How the mean nearest-neighbour distance of WS2 (single layer) depends on strain along a shortest lattice vector under uniaxial stress

The target is a mean nearest-neighbour distance of 2.3903 Å for WS2 (single layer), within 0.0006 Å. I varied the strain along a shortest lattice vector under uniaxial stress and calculated each setting with WC in GPAW. Any run would have to use one of 0, +1.5, +3 and +4.5 %.

I started at 0 %. That gives 2.4029 Å.

Since the first run already used a setting at the end of the range, there was nowhere to go but back. Its value had been too high. I moved to +3 %. That run gives 2.3942 Å.

From the last two runs, a linear estimate gives about +4.3 %. The closest available choice is +4.5 %. The result there is 2.3899 Å.

That is close enough to the target of 2.3903 Å, and I stopped there.